This part records a search among 10 films with (110) faces for a surface energy of 1.62 J/m², within 0.08 J/m². Each candidate was calculated on its own with LDA in VASP 6.6.1.

The table below lists the mean nearest-neighbour distance of each candidate, taken from earlier calculations.

```json
[
  {"candidate": "PbSe(110)", "crystal structure": "rock salt", "film": "4.4 Å", "mean nearest-neighbour distance (Å)": 2.79},
  {"candidate": "SrSi2(110)", "crystal structure": "I4_1/amd", "film": "6.1 Å", "mean nearest-neighbour distance (Å)": 2.58},
  {"candidate": "FeCoRuSi(110)", "crystal structure": "F-43m", "film": "8.0 Å", "mean nearest-neighbour distance (Å)": 2.39},
  {"candidate": "LuYN2(110)", "crystal structure": "P4/mmm", "film": "9.5 Å", "mean nearest-neighbour distance (Å)": 2.28},
  {"candidate": "Co2NiSi6(110)", "crystal structure": "Immm", "film": "6.1 Å", "mean nearest-neighbour distance (Å)": 2.26},
  {"candidate": "HfSiO4(110)", "crystal structure": "I4_1/amd", "film": "9.2 Å", "mean nearest-neighbour distance (Å)": 1.71},
  {"candidate": "CsCl(110)", "crystal structure": "CsCl type", "film": "16.8 Å", "mean nearest-neighbour distance (Å)": 3.42},
  {"candidate": "InAlN2(110)", "crystal structure": "I-42d", "film": "4.9 Å", "mean nearest-neighbour distance (Å)": 1.88},
  {"candidate": "ScAlN2(110)", "crystal structure": "P4/mmm", "film": "6.4 Å", "mean nearest-neighbour distance (Å)": 2.05},
  {"candidate": "BP(110)", "crystal structure": "zinc blende", "film": "4.8 Å", "mean nearest-neighbour distance (Å)": 1.91}
]
```

I chose candidates using a trend from earlier results for films with (110) faces. Within this group, a larger mean nearest-neighbour distance is mostly accompanied by a lower surface energy.

For the first candidate, PbSe(110), I obtained 0.35 J/m². Too low. I picked BP(110) next, with a smaller mean nearest-neighbour distance of 1.91 Å, and obtained 2.38 J/m². A straight line through the last two results puts the target at a mean nearest-neighbour distance of about 2.24 Å. Of the candidates left, Co2NiSi6(110) comes nearest with 2.26 Å, and it gave 1.61 J/m². The value is close enough to 1.62 J/m², so this crystal is the one I wanted, found after three runs.